# Searching among films with (11-20) faces for a target electron affinity

Which of 12 films with (11-20) faces has an electron affinity of 3.69 eV, within 0.04 eV? To answer this, the electron affinity was calculated one candidate at a time using PBEsol in VASP. For each of the candidates, the band gap had already been calculated previously, and the values are listed below.

```
candidate            crystal structure                     film  band gap (eV)
In2CS(11-20)                      P3m1                    3.8 Å            1.1
CdPb4Te4S(11-20)                   R3m                    4.4 Å            1.2
SnPb4TeSe4(11-20)                  R3m                    4.3 Å            1.3
Ga3AsP2(11-20)                    P3m1                    3.9 Å            1.7
ZnSiN2(11-20)                     P3m1                    4.6 Å            1.1
LiAgF2(11-20)                 P6_3/mmc                    5.9 Å            1.8
AlGaSbAs(11-20)                   P3m1                    8.3 Å            1.0
Li2TaNbO6(11-20)                   R-3                   10.3 Å            3.1
SrZn2SbAs(11-20)                  P3m1                    4.3 Å            1.4
InAgO2(11-20)                     R-3m                    8.2 Å            0.5
AlGaPN(11-20)                      R3m                    6.9 Å            0.6
Mg5Zn5Te4Se6(11-20)                  –  10 Å, Te at the surface            2.2
```

Among films with (11-20) faces, previous results suggest that when the band gap is larger, the electron affinity is mostly smaller, so this relation was used to select candidates.

1. The search begins with AlGaSbAs(11-20), for which the calculation gives 4.06 eV.
2. Since the result is too high, I chose a crystal with a larger band gap next, namely SrZn2SbAs(11-20) (1.4 eV), and it gives 2.85 eV.
3. As this is too low, a crystal with a smaller band gap was needed, so In2CS(11-20) (band gap of 1.1 eV) came next and gave 4.07 eV.
4. From a linear estimate based on the last two results, the target lies at a band gap of about 1.2 eV. I therefore chose CdPb4Te4S(11-20), the nearest remaining candidate with 1.2 eV, which gives 3.68 eV.

This value is sufficiently close to the target, so this crystal is the one the search was aiming for.